## Screening crystals of space group I-4m2 by longitudinal speed of sound

Using PET-OMat-S in UPET 0.3.1, candidates among 11 crystals of space group I-4m2 are calculated one by one until one has a longitudinal speed of sound within 0.100 km/s of 4.336 km/s.

Already available for every candidate is its mean atomic mass:

| candidate | mean atomic mass (u) |
|---|---|
| Be4CdSe5 | 54 |
| Be4CdTe5 | 79 |
| Ga2InSb3 | 103 |
| GaIn2Sb2As | 103 |
| Ga3SbAs2 | 80 |
| Al2InAsN2 | 45 |
| B8BiSb3As4 | 60 |
| Al2InAs2P | 58 |
| In5As2N3 | 77 |
| Ga2InAs2P | 73 |
| CsRb2Ga9 | 78 |

Since earlier results for crystals of space group I-4m2 mostly pair a higher mean atomic mass with a lower longitudinal speed of sound, this trend directs the search.

The search begins with B8BiSb3As4, which gives 6.056 km/s. The result lies above the target, so Ga2InSb3, whose mean atomic mass is higher at 103 u, is tried. It gives 3.623 km/s. The result lies below the target, so Ga3SbAs2, whose mean atomic mass is lower at 80 u, is tried. It gives 4.349 km/s. Since this result meets the target within the tolerance, this crystal is the answer.